This section searches for the share of Pd replaced by Ag that gives MgPdSb (half-Heusler) a volume per atom of 22.006 Å³, with a tolerance of 0.100 Å³. All runs use PBEsol, as implemented in VASP. The available settings are limited to 0, 25, 50, 75 and 100 %.

The search begins at 100 %, with a result of 22.585 Å³.

Settings on only one side remain after the first run, at an extreme setting, returned a value that is too high. Running 50 % next gives 21.459 Å³.

Drawing a straight line through the last two results gives about 74 % for the target. We use 75 %, the nearest available setting, and obtain 21.963 Å³.

This meets the target of 22.006 Å³ within the tolerance, and no further runs are needed.